Tuning the strain normal to the plane of Mg2AsCl (R3m) through the biaxial strain in the (0001) plane

The aim of this part of the work was to locate the biaxial strain in the (0001) plane for which the strain normal to the plane of Mg2AsCl (R3m) equals −5.19 % within a tolerance of 0.50 %. The calculations were carried out with PBEsol in VASP. Since runs are possible only at -3, -1.5, +1.5 and +3 %, the answer is restricted to these values.

We began at −3 %, where the calculation yields 4.26 %. It is known that a crystal that is stretched in a plane usually gets thinner across it. As the current result was too high, this pointed to −1.5 % as the next setting, and the run there gave 2.13 %. A straight line through the last two results reaches the target at about +3.7 %. The nearest available setting is +3 %, which gives −4.95 %. This value lies within the tolerance, so the search was complete after three runs.